Search over pressure for NaZn2TlF6 (Pmm2): the volume per atom should come to 13.36 Å³ within 0.05 Å³. Calculations: PBEsol, Quantum ESPRESSO 7.5. Only the settings 0, 2.5, 5 and 7.5 GPa are open for runs.

Run 1 at 7.5 GPa yields 12.30 Å³. The value so far is too low. Since pressure lowers the volume per atom, the next setting is 2.5 GPa, which gives 12.94 Å³.

A straight line through the last two runs reaches the target at about -0.8 GPa. Nearest available setting: 0 GPa, giving 13.34 Å³. That is near enough to 13.36 Å³, so the search ends after three runs.